This section seeks the pressure for which Ti3Al2Mo3C4 (P-3m1) attains a lattice parameter c of 18.39 Å, allowing a deviation of 0.02 Å. The lattice parameter c is calculated with PBEsol using GPAW 26.7.0. Runs were possible at 0, 4, 8 and 12 GPa only, and the discussion below is confined to these settings.

Beginning at 4 GPa, the first run returns 18.27 Å. At 0 GPa, the calculation gives 18.40 Å. This setting was selected because the preceding value was too low and because pressure usually shortens the lattice parameters. The deviation from the target is within the tolerance. The search is accordingly complete after two runs.